ZrHfO4 (R-3m), lattice parameter c. Want 17.43 Å, within 0.01 Å. Will scan pressure. SCAN calculations in VASP. The available settings are 0, 1.5, 3, 4.5 and 6 GPa. Nothing in between can be run.

First run at 0 GPa: 17.49 Å.

1.5 GPa is next, because pressure usually shortens the lattice parameters and the value so far is too high. It gives 17.46 Å.

From a straight line through the last two results: about 3.0 GPa. Nearest setting, 3 GPa, gives 17.43 Å.

This meets the target of 17.43 Å. Done after three runs.